# Which of the crystals that contain germanium has the wanted transverse speed of sound

One of 13 crystals that contain germanium is to be found whose transverse speed of sound is 4.1 km/s, to within 0.1 km/s. PBEsol calculations in VASP 6.6.1 treat one candidate at a time. Known mean nearest-neighbour distances of the candidates, from earlier calculations:

```
candidate            mean nearest-neighbour distance (Å)
CoGe (CsCl type)                                    2.50
Ti4Ni3PtGe4 (P-43m)                                 2.44
W3Si4Ge2 (C2/m)                                     2.60
GeC7 (P-43m)                                        1.65
CsGeBrCl2 (P4/mmm)                                  2.85
GeSe2 (I-42d)                                       2.38
Si2GeSnO8 (P2)                                      1.80
SrAlGeH (P3m1)                                      2.12
HfGeSe (P4/nmm)                                     2.71
Ge4Te3Se (Pm-3m)                                    2.91
SrCuPdGe2 (I-4m2)                                   2.65
Si5Ge3 (P-43m)                                      2.37
SrMg2InGe (I4mm)                                    2.87
```

Since earlier results for crystals that contain germanium mostly pair a larger mean nearest-neighbour distance with a lower transverse speed of sound, the search is guided by the mean nearest-neighbour distance.

For GeC7, the first candidate, the transverse speed of sound is 8.4 km/s. Since the value is too high, the next candidate has a larger mean nearest-neighbour distance: W3Si4Ge2, with 2.60 Å. Result: 4.1 km/s. This crystal meets the target 4.1 km/s, and the search ends.